# Finding a crystal with a target c-axis lattice thermal conductivity at 300 K among crystals that contain selenium

This section identifies a crystal among 14 crystals that contain selenium whose c-axis lattice thermal conductivity at 300 K equals 2.5 W/(m K) within 0.1 W/(m K). Each candidate is calculated in turn with rev-vdW-DF2 in VASP. For every candidate, the mean atomic mass is already known and appears in the table below.

| candidate | mean atomic mass (u) |
|---|---|
| HfSeS (P3m1) | 96.51 |
| HfSnSe2S2 (P-3m1) | 86.54 |
| Al2SeS (R3m) | 41.25 |
| AlSe (P-6m2) | 52.98 |
| BiSeCl (P6_3mc) | 107.80 |
| GaSe (P-6m2) | 74.35 |
| SnSe2 (CdI2 type) | 92.22 |
| HfSe2 (CdI2 type) | 112.14 |
| In2SeS (R3m) | 85.17 |
| BeSe (P-3m1) | 43.99 |
| Ga2SeS (R3m) | 62.62 |
| MoSeS (P6_3mc) | 68.99 |
| InSe (P-6m2) | 96.90 |
| MoSe2 (P6_3/mmc) | 84.63 |

The choice of candidates follows a trend seen in earlier results for crystals that contain selenium. In these, a higher mean atomic mass usually comes with a lower c-axis lattice thermal conductivity at 300 K.

1. InSe comes first, with a calculated c-axis lattice thermal conductivity at 300 K of 1.1 W/(m K).
2. The value falls short of the target. We therefore choose Ga2SeS, whose mean atomic mass is lower at 62.62 u, and obtain 1.8 W/(m K).
3. This is too low, so we turn to a crystal with a lower mean atomic mass: BeSe, with a mean atomic mass of 43.99 u, gives 2.5 W/(m K).

The value matches the target of 2.5 W/(m K) within the tolerance, so this crystal ends the search after three runs.